I searched 12 crystals of two elements for one with a minimum direct gap of 7.2 eV, allowing 0.1 eV either way. The minimum direct gap of each candidate came from a separate PBEsol+D3 calculation in GPAW. The crystal structures themselves had been relaxed beforehand with a different method, r2SCAN. For each candidate, the mean atomic mass is already known, as listed below.

```
candidate    structure  mean atomic mass (u)
Ag2S             Pn-3m                 82.60
Ga2O3             R-3c                 37.49
GeC               P3m1                 42.32
BeS           wurtzite                 20.54
La2O3             Ia-3                 65.16
SnO2              Fddd                 50.24
BeO           P4_2/mnm                 12.51
SiC             P6_3mc                 20.05
AlSb       zinc blende                 74.37
Ge3N4             P31c                 39.13
GeO2            P3_121                 34.88
CaC2            I4/mmm                 21.37
```

Earlier results for crystals of two elements show that those with a higher mean atomic mass mostly have a smaller minimum direct gap. That gives a sensible way to choose which candidate to try.

The first candidate is La2O3, and its minimum direct gap comes out at 3.6 eV.

That is too low, so the next candidate should have a lower mean atomic mass: BeO, with a mean atomic mass of 12.51 u. It gives 7.2 eV.

This crystal is the answer, since its result is within the tolerance of the target.